# Which of the crystals with the half-Heusler structure that contain antimony has the desired volume per atom?

Which of the 12 crystals with the half-Heusler structure that contain antimony has a volume per atom within 0.2 Å³ of 22.3 Å³? I calculated the candidates in turn with PBE, using VASP. The mean atomic mass is already known for all candidates:

```
candidate  mean atomic mass (u)
MnNiSb                     78.5
ScNiSb                     75.1
CdAuSb                    143.7
CuPtSb                    126.8
TiFeSb                     75.2
NbRuSb                    105.2
HfCuSb                    121.3
MnAuSb                    124.6
MnCuSb                     80.1
MgCuSb                     69.9
VFeSb                      76.2
GdNiSb                    112.6
```

The choice of the next candidate is guided by earlier results for crystals with the half-Heusler structure that contain antimony, in which a higher mean atomic mass mostly coincided with a larger volume per atom.

The calculation for GdNiSb, the first candidate, gives 21.9 Å³. That is too low, so the next candidate should have a higher mean atomic mass: MnAuSb, at 124.6 u. It gave 22.3 Å³. That matches the target of 22.3 Å³, so this crystal is the one looked for.